At what shear strain between [11-20] and [1-100] does the mean nearest-neighbour distance of NiS (NiAs type) come to 2.344 Å (within 0.003 Å)? To find out, we ran CHGNet 0.3.0 calculations in the chgnet package. The available settings are 0, +1.2, +2.4 and +3.6 %, and no others can be run.

At +1.2 %, the first calculation gives 2.349 Å.

The value is too high, but one run does not show the direction. We try +2.4 % next and get 2.335 Å. This search finishes without a setting inside the tolerance. The closest result is 2.349 Å, from +1.2 %. The target of 2.344 Å falls between the results of the neighbouring settings +1.2 % and +2.4 %, and a straight-line estimate places it near +1.6 %.